### Finding the pressure at which Ta3VO10 (Pm) reaches a target minimum direct gap

At which pressure does the minimum direct gap of Ta3VO10 (Pm) come to 2.038 eV, within 0.010 eV? This is determined with r2SCAN in GPAW. Computations were restricted to 0, 5, 10, 15 and 20 GPa.

The calculation at 20 GPa comes first and gives 2.184 eV. The first run, at the limit of the available settings, gave too high a value. Only the settings on one side are left, and 15 GPa is tried next: 2.113 eV.

A linear estimate from the last two runs puts the target at about 9.7 GPa. The nearest setting available is 10 GPa, which gives 2.034 eV. This is within tolerance of the target, and the search ends.

All runs described above are listed below in the order in which they were performed.

| pressure (GPa) | minimum direct gap (eV) |
|---|---|
| 20 | 2.184 |
| 15 | 2.113 |
| 10 | 2.034 |